Aim of this series: the pressure giving SnPbPF (Amm2) a lattice parameter b of 3.730 Å within 0.002 Å, found from runs with PBEsol in VASP. Runs were possible only at 0, 1, 2 and 4 GPa.

First run at 2 GPa: 3.715 Å.
Result too low. Because pressure usually shortens the lattice parameters, the search moved to 1 GPa, which returned 3.730 Å.
This result was close enough to the target of 3.730 Å, within the tolerance, and the search was finished.